Here we search 13 crystals that contain calcium for one with a density of 3.9 g/cm³, with a tolerance of 0.1 g/cm³. Each step is a rigid-ion Morse calculation in LAMMPS for a single candidate.

We already have the mean atomic mass for all the candidates, as listed here.

<table>
<tr><th>candidate</th><th>structure</th><th>mean atomic mass (u)</th></tr>
<tr><td>SrCa3O4</td><td>C2/m</td><td>34</td></tr>
<tr><td>CaZnFe4O8</td><td>R3m</td><td>33</td></tr>
<tr><td>CaFe2O4</td><td>Cmcm</td><td>31</td></tr>
<tr><td>BaSrCaMgGe2O8</td><td>P3m1</td><td>40</td></tr>
<tr><td>CaO</td><td>rock salt</td><td>28</td></tr>
<tr><td>BaCaTiSnO6</td><td>I-4</td><td>44</td></tr>
<tr><td>SrCaGe2O6</td><td>P4/mmm</td><td>37</td></tr>
<tr><td>BaCaSn2O6</td><td>Fm-3m</td><td>51</td></tr>
<tr><td>Sr7CaZr8O24</td><td>Pm-3m</td><td>44</td></tr>
<tr><td>CaZnO2</td><td>C2/m</td><td>34</td></tr>
<tr><td>CaZrO3</td><td>R-3</td><td>36</td></tr>
<tr><td>Ca5ZnO6</td><td>P-3m1</td><td>30</td></tr>
<tr><td>Ca2SiO4</td><td>Pnma</td><td>25</td></tr>
</table>

When we look at earlier results for crystals that contain calcium, a higher mean atomic mass tends to go with a higher density. That gives us a sensible way to choose.

1. We start with CaZnO2. The calculation gives 4.9 g/cm³.
2. We are above the target, so we go to Ca2SiO4, whose mean atomic mass of 25 u is lower. This gives 2.9 g/cm³.
3. From a linear estimate through the last two points, the target lay near a mean atomic mass of 30 u. The nearest candidate left was Ca5ZnO6, with 30 u. Its result was 3.9 g/cm³.

This lies within the tolerance, so the search ends with this crystal.